Finding a crystal with a given shear modulus among crystals of four elements

We had 16 crystals of four elements and wanted one with a shear modulus of 73 GPa, give or take 3 GPa. Each candidate took its own MACE-MPA-0 calculation in MACE 0.3.16, one after the other. Here is the mean nearest-neighbour distance for each candidate, as known from earlier calculations.

```
candidate	mean nearest-neighbour distance (Å)
SrCo2AsP (Pmmn)	2.427
MgCd3Se2S2 (P3m1)	2.594
AlAgSnTe4 (I-4)	2.705
VMoSiC (P3m1)	2.227
Mn6InGeC2 (P4/mmm)	2.113
ScInC3N6 (R3c)	1.409
MnFeNi5Pt (Pmmm)	2.510
CsSnPbCl5 (Fmmm)	2.831
Zr4AlCdC2 (P-6m2)	2.506
Y2MnCrO6 (P-6m2)	2.025
MgAl4CuO8 (F-43m)	1.938
Li4Fe4As3P (Amm2)	2.405
Cu2Ag10Sn3Sb (Pm)	2.901
LaLuBiAs (R3m)	3.017
NiPd4Pt3Si8 (Pm)	2.416
Co2Pt2Si3Ge (Pm)	2.369
```

Earlier work on crystals of four elements had shown that a larger mean nearest-neighbour distance mostly meant a lower shear modulus, so we chose accordingly.

The search began with MgAl4CuO8, at 86 GPa. With the result above the target, we chose Mn6InGeC2, which had a larger mean nearest-neighbour distance at 2.113 Å, and got 77 GPa. Joining the last two results with a straight line, we put the target at a mean nearest-neighbour distance of roughly 2.191 Å. We took VMoSiC, the closest one left at 2.227 Å, and got 74 GPa. This was the crystal we wanted, so we stopped there.